We search 13 crystals that contain lanthanum for one whose volume per atom equals 15.31 Å³ within 0.70 Å³. Each candidate requires a calculation with PET-OMAD-S, carried out in UPET 0.3.1.

The table below lists the candidates together with their mean atomic mass, which is already known.

\begin{tabular}{lrr}
\hline
candidate & structure & mean atomic mass (u) \\
\hline
LaCu5 & P6/mmm & 76 \\
La3YS4 & Pm-3m & 79 \\
Li3La & P4/mmm & 40 \\
LaTaO4 & P-4m2 & 64 \\
CsLaGe2O6 & P4/mmm & 51 \\
LiLaBi2O7 & I-4m2 & 61 \\
La2AlSi & Amm2 & 83 \\
LaTl & CsCl type & 172 \\
La3TlC & Pm-3m & 127 \\
La3Te2S & I4/mmm & 117 \\
La2SO6 & C2/c & 45 \\
La2CdSi & Amm2 & 105 \\
LaY3Al8 & P-4m2 & 52 \\
\hline
\end{tabular}

Since earlier results for crystals that contain lanthanum show that a higher mean atomic mass mostly comes with a larger volume per atom, the candidates are chosen with this in mind. Starting with CsLaGe2O6, the volume per atom is found to be 11.97 Å³. Since the value lies below the target, LaTaO4 follows, with its higher mean atomic mass of 64 u. It yields 12.55 Å³. A linear estimate from the last two results suggests a mean atomic mass of about 126 u. The closest remaining candidate is La3TlC, at 127 u, which yields 27.95 Å³. From the last two results, a linear estimate places the target near a mean atomic mass of 75 u. LaCu5, with 76 u, is the nearest candidate left and gives 15.27 Å³. With this value the target of 15.31 Å³ is met within the tolerance, and this crystal is taken as the one sought.